The question addressed here was at which biaxial strain in the (11-20) plane the mean nearest-neighbour distance of ZrWMo2N4 (P-3m1) would equal 2.170 Å to within 0.001 Å. It was answered with PBE calculations in Quantum ESPRESSO. The grid of settings comprised -1.5, -1, -0.5 and 0 % only.

The search began at 0 %, where the value was 2.187 Å. Because stretching a crystal usually moves its atoms apart, and the result up to that point was too high, -1 % was chosen next. It gave 2.176 Å.

The straight line through the previous two runs crossed the target at about -1.55 %. At -1.5 %, the setting nearest to this, the value was 2.170 Å. This lay close enough to the target of 2.170 Å, and the search stopped after three runs.